## Searching crystals of four elements for a given density

Here is the search for a density of 3.82 g/cm³, within 0.20 g/cm³, among 12 crystals of four elements. Each candidate was calculated in turn with PBE in VASP 6.6.1. For guidance I had the mean atomic mass of all candidates already, as in this table.

```
candidate,mean atomic mass (u)
ScAlInN3 (P2_1),38.13
Zn2CdSeS2 (I-4m2),64.38
MgCoPCl (I-4m2),37.42
TiTaCN (P3m1),63.71
Ti2NbVO8 (Cmm2),30.63
Ba2MgIrO6 (Fm-3m),58.72
ScVSiGe (Pm),49.15
Ta4Nb2CN5 (Pm),82.64
NiIr2RuSi8 (P2/m),64.07
CaZr8Pb7O24 (Pm-3m),65.11
Sr2FeOsO6 (P4/mmm),51.73
Ta2NbSi9C12 (P31m),35.49
```

Earlier results for crystals of four elements show that those with a higher mean atomic mass mostly have a higher density as well, so I used that to guide the choice.

Starting with NiIr2RuSi8, I got a density of 7.10 g/cm³.

Since the result was too high, I moved to a crystal with a lower mean atomic mass, MgCoPCl (37.42 u), and got 3.43 g/cm³.

A linear estimate from the last two results gives a mean atomic mass of about 40.25 u. The nearest candidate still left was ScAlInN3 (38.13 u), which gave 4.68 g/cm³.

Unfortunately, the search ended without finding it. What the results and the search rule point to is a mean atomic mass between 37.42 u and 38.13 u, and there is no untested candidate left in that range. The closest value was that of MgCoPCl, at 3.43 g/cm³.